Question: at which pressure does the lattice parameter c of Hf3Ti3N4 (R32) reach 14.8574 Å, within 0.0200 Å? Answered by calculations with PET-OMat-S in UPET. Only the settings 0, 4, 8 and 16 GPa are available for calculation.

Starting at 0 GPa: 15.0058 Å. Result so far: too high. Known relation: pressure usually shortens the lattice parameters. Next setting accordingly: 8 GPa. Value: 14.8511 Å. The target is 14.8574 Å, and this result is within the tolerance. Total: two runs. Interpolating between the runs gives about 7.67 GPa for exactly 14.8574 Å.